**Selecting one of the crystals of four elements by its band gap**

Among 13 crystals of four elements, we look for a band gap of 1.933 eV. A deviation of up to 0.090 eV is accepted. Candidates are calculated one by one with HSE06@PBE, using GPAW. These calculations start from structures relaxed with PBEsol. Known in advance: the mean atomic mass of each candidate. Here it is:

| candidate | structure | mean atomic mass (u) |
|---|---|---|
| ZrSnPb2O6 | Amm2 | 72.0 |
| MgCdGe2P4 | I-4 | 50.7 |
| Zn2SiSnN4 | Pc | 41.7 |
| Y4AlInN6 | P3m1 | 48.5 |
| CsRbTeSe4 | Cm | 94.6 |
| Si2GeSnO8 | P3 | 31.3 |
| AlGa4As2P3 | Cm | 54.9 |
| Ir2SbAsS2 | P2_1 | 107.5 |
| Li2CdSiO4 | C2/m | 27.3 |
| Mg3CdSeS3 | Pmm2 | 45.1 |
| Mg2SiSnN4 | I-42m | 31.4 |
| MgCdSeS | Cm | 61.9 |
| Na2SnAs2S6 | P-3 | 46.1 |

Among crystals of four elements, earlier results link mean atomic mass and band gap: those with a higher mean atomic mass mostly have a smaller band gap. This helps us pick.

1. We calculate Mg2SiSnN4 first. It gives 2.643 eV.
2. Since the result is too high, we choose a crystal with a higher mean atomic mass. This is MgCdGe2P4, at 50.7 u. Its result is 2.131 eV.
3. A straight line through the last two results puts the target at a mean atomic mass of about 58.2 u. Of the remaining candidates, AlGa4As2P3 comes nearest (54.9 u). It gives 2.088 eV.
4. This is too high. So the next crystal should have a higher mean atomic mass. We take MgCdSeS, with mean atomic mass 61.9 u. It gives 2.513 eV.
5. For MgCdSeS, the value moved the wrong way. The mean atomic mass alone does not decide the result. We continue. Since the result is too high, we choose a crystal with a higher mean atomic mass. This is ZrSnPb2O6, at 72.0 u. Its result is 3.385 eV.
6. ZrSnPb2O6 breaks the rule of thumb. Its result moved away from the target. Clearly mean atomic mass is not the only factor. We go on. Since the result is too high, we choose a crystal with a higher mean atomic mass. This is Ir2SbAsS2, at 107.5 u. Its result is 2.022 eV.

That matches the target. The search stops here.